We're looking among 14 crystals of the CsCl type for one with a density of 6.106 g/cm³, to within 0.400 g/cm³. We work through them one by one, using r2SCAN in VASP.

For guidance, this is the known mean atomic mass of each candidate:

```
candidate  mean atomic mass (u)
HfMo                      137.2
NaI                        74.9
SnTe                      123.2
CsCl                       84.2
YCu                        76.2
YHg                       144.7
MoS                        64.0
PtGe                      133.9
KF                         29.0
BBi                       109.9
TiO                        31.9
NiSi                       43.4
YTl                       146.6
FePt                      125.5
```

Looking at earlier results for crystals of the CsCl type, we see that a higher mean atomic mass usually comes with a higher density. That tells us where to look.

The first candidate is BBi, which gives 9.535 g/cm³. The value being too high, the search turns to YCu, which has a lower mean atomic mass (76.2 u). Its calculated value is 6.082 g/cm³. This one meets the target of 6.106 g/cm³ within the tolerance, which makes it the crystal we were after.